## Which of the crystals of space group Immm has the formation energy we need

To find which of 12 crystals of space group Immm has a formation energy within 0.0500 eV/atom of -0.3563 eV/atom, I calculated the candidates in turn with PET-OMat-S, using UPET.

Here is the mean nearest-neighbour distance for each candidate, taken from earlier calculations:

| candidate | mean nearest-neighbour distance (Å) |
|---|---|
| Cu2Pt | 2.62 |
| ZrNbSi2 | 2.65 |
| VW3Si8 | 2.59 |
| Zr2HfNb2N5 | 2.24 |
| CoIr2Si6 | 2.37 |
| ZnCd2TeSe2 | 2.82 |
| NbWSi2 | 2.54 |
| MgZr2TiBi2 | 2.99 |
| NbPSe | 2.54 |
| Sc6GaInN8 | 2.23 |
| Ge2SnSe3 | 2.84 |
| Al4InN5 | 2.03 |

The choice was guided by earlier results on crystals of space group Immm: those with a larger mean nearest-neighbour distance mostly also have a higher formation energy. I started with Sc6GaInN8, whose formation energy came out at -1.4123 eV/atom. As the last result was too low, the search moved to a larger mean nearest-neighbour distance and took ZnCd2TeSe2 (2.82 Å), giving -0.3594 eV/atom. That makes this the crystal I was after, matching -0.3563 eV/atom closely enough.